The lattice parameter c of Si2Ge2SnC (P3m1) as a function of pressure

At which pressure does the lattice parameter c of Si2Ge2SnC (P3m1) reach 18.2526 Å, within 0.0300 Å? We answered this with calculations using r2SCAN in VASP 6.6.1. The available runs are restricted to 0, 5, 10 and 15 GPa, and intermediate settings were not computed.

Starting at 0 GPa, we obtain 18.8580 Å. Given that pressure usually shortens the lattice parameters, a value that is too high points toward 10 GPa, and the run there gave 18.3978 Å.

The last two runs, joined by a straight line, suggest roughly 13.2 GPa, and the nearest setting we could use, 15 GPa, yields 18.2446 Å. The target, 18.2526 Å, is thus reached within the tolerance after three runs, and the search ends.